The question considered here is which strain along [100] under uniaxial stress gives YAlGaN3 (Cm) a minimum direct gap of 2.609 eV, to within 0.006 eV. It is answered with PBE calculations carried out in VASP. The set of settings at which calculations were possible is limited to -1.5, 0, +1.5 and +3 %.

Calculated at 0 %, the value is 2.568 eV. As the value is too low and the direction of change is not yet known, a further calculation is performed at −1.5 %. It gives 2.607 eV. The result is therefore within the tolerance, and the search concludes.